# Minimum direct gap of BiSbO4 (Cmmm) as a function of strain along [001] under uniaxial stress

Target for BiSbO4 (Cmmm): minimum direct gap of 1.529 eV, tolerance 0.008 eV. The setting varied is strain along [001] under uniaxial stress. Calculations use PBE+D3 in CP2K 2026.2. The grid of settings is fixed at 0, +0.8, +1.6 and +2.4 %, so every run has to use one of these.

First run at +1.6 % gives 1.425 eV. The value is below target. To find the direction, a second run at +0.8 % gives 1.477 eV. The last two runs put the target at about 0.00 % on a straight line. The closest setting, 0 %, gives 1.527 eV. This result is close enough to 1.529 eV, and the search ends.